Search among crystals that contain gallium for a target effective electron mass

The search covers 11 crystals that contain gallium. Effective electron mass is calculated successively with SCAN in GPAW until a value within 0.010 mₑ of 0.240 mₑ is found. Input structures: relaxed with r2SCAN. Table: band gap per candidate, from earlier calculations.

| candidate | structure | band gap (eV) |
|---|---|---|
| Al2GaInS6 | R3 | 2.105 |
| Zn2Ga3InO8 | R-3m | 2.531 |
| ScGaN2 | P3m1 | 2.517 |
| Ga2InAs2P | Imm2 | 0.807 |
| GaInN2 | P3m1 | 0.603 |
| Na3GaF6 | Fm-3m | 6.400 |
| YGaN2 | P3m1 | 1.192 |
| AlGa2InO6 | R3 | 3.283 |
| Ga4I7 | R-3m | 1.030 |
| Li2GaInS4 | I-42m | 2.483 |
| YScGaN3 | Imm2 | 1.353 |

Earlier results for crystals that contain gallium show that those with a larger band gap mostly have a larger effective electron mass. This guides the choice of candidates.

Candidate 1: ScGaN2, result 0.215 mₑ.

Too low. Next candidate with a larger band gap: Zn2Ga3InO8 (2.531 eV), result 0.238 mₑ.

This crystal fits the search, which ends after two runs.